The target here is a density of states near the Fermi level of 0.22 states/eV per atom for InAs (rock salt), accepted within 0.01 states/eV per atom. Runs at different values of the thickness of a film with (110) faces are calculated with HSE06 in the unnamed plane-wave code until one meets it. Before these calculations, the structures had been relaxed with a different method, r2SCAN. No run can be made at settings other than 4, 8, 12 and 16 Å.

The first run, at 16 Å, gives 0.45 states/eV per atom. Because the first run was made at an extreme setting and came out too high, every remaining choice lies on one side of it. The workflow therefore moves to 12 Å, and this run returns 0.38 states/eV per atom.

Since the result moved toward the target but fell short, the next setting is 4 Å, further in the same direction. It gives 0.22 states/eV per atom. That is close enough to the target of 0.22 states/eV per atom, and the search stops after three runs.

Each run mentioned above is summarised in the table that follows, in the order it was made.

| thickness (Å) | DOS within 0.2 eV of the Fermi level (states/eV per atom) |
|---|---|
| 16 | 0.45 |
| 12 | 0.38 |
| 4 | 0.22 |